The aim is to find the biaxial strain in the (001) plane at which the strain normal to the plane of ThLaW2B8 (Amm2) reaches -0.7 %, within 0.1 %. Calculations with r2SCAN in the unnamed code answer this. Runs were possible only at the settings -1.5, -0.75, +0.75 and +1.5 %.

We begin at -1.5 %. The result is 0.7 %. The result so far is too high. It is known that a crystal that is stretched in a plane usually gets thinner across it. The next run therefore uses -0.75 %. It gives 0.4 %. The last two runs suggest, on a straight line, a setting of about +2.00 %. The closest available choice is +1.5 %, which gives -0.7 %. This is close enough to the target value of -0.7 %. The search therefore ends.